## Dependence of the density of GaBAs2 (R3m) on biaxial strain in the (10-10) plane

The biaxial strain in the (10-10) plane at which GaBAs2 (R3m) has a density of 5.115 g/cm³ (tolerance 0.010 g/cm³) is determined from a series of PBEsol calculations with GPAW 26.7.0. Calculations are available only at -1, 0, +1 and +2 %.

An initial calculation at +1 % gives 5.190 g/cm³. The result is too high. The next setting, +2 %, was taken on the side indicated by the fact that stretching a crystal usually lowers its density. It gave 5.118 g/cm³. This meets the target within the tolerance. No further runs were made.